I have 14 crystals of space group Pm-3m to choose from, and I want one with a density of 4.635 g/cm³ within 0.200 g/cm³. I compute the density for one candidate at a time, with SCAN in VASP. The candidates are listed below with their known values of mean atomic mass.

```
candidate	mean atomic mass (u)
Ba3ZnO	98.67
Sr3SbN	79.73
Ca3SiO	32.86
Sr3SiO	61.39
Sr3BiN	97.17
Mg3SiO	23.40
Ge	72.63
ScIn3N4	55.68
CaB6	14.99
Lu3TlC	148.26
Ga3AlAs4	66.98
La3TlC	126.62
SrB6	21.78
Ba4Te3S	120.52
```

To choose the next candidate, I relied on earlier results for crystals of space group Pm-3m: in these, a higher mean atomic mass mostly comes with a higher density.

First I calculated La3TlC, and the density is 7.385 g/cm³. The value is above the target. I therefore chose Sr3SbN, with its lower mean atomic mass of 79.73 u, and got 4.742 g/cm³. With this result, I have found the crystal I was looking for, after two runs.